## YScAl2N4 (P2/m): matching a target minimum direct gap through the biaxial strain in the (001) plane

For YScAl2N4 (P2/m), we looked for the biaxial strain in the (001) plane at which the minimum direct gap was 1.41 eV, give or take 0.01 eV. We ran G0W0@PBE in VASP at one setting after another. We did not relax the structures in this step. They had already been relaxed with LDA. We restricted ourselves to -1.5, -1, -0.5 and 0 %, because no calculations could be carried out at any other setting.

At -0.5 %, the first calculation gave 1.50 eV. The result was too high. With only one point we could not know which way to go, so a second run at 0 % followed. It gave 1.54 eV.

Using a linear estimate from the last two runs, we expected the target at about -1.62 %. The run at -1.5 %, the nearest available setting, gave 1.41 eV. The value lay within the tolerance, and the search was complete after three runs.